At which strain along [1-100] under uniaxial stress does the mean nearest-neighbour distance of ZrN (NiAs type) come to 2.295 Å, within 0.002 Å? This is determined here by calculations with r2SCAN, carried out in VASP. Runs can be performed at -3, -2, -1 and 0 %, and at no settings in between.

At -3 %, the first calculation gives a value of 2.253 Å.

At this point the result is too low. It is known that stretching a crystal usually moves its atoms apart. This points the search toward -1 %, where the value is 2.280 Å.

From the last two runs, a linear estimate puts the target at about +0.1 %. The closest setting available is 0 %, and there the result is 2.295 Å.

This meets the target of 2.295 Å within the tolerance, so the search stops after three runs.

Each run mentioned above appears in the table that follows, in the order in which it was performed.

```
strain (%)  mean nearest-neighbour distance (Å)
-3                                        2.253
-1                                        2.280
0                                         2.295
```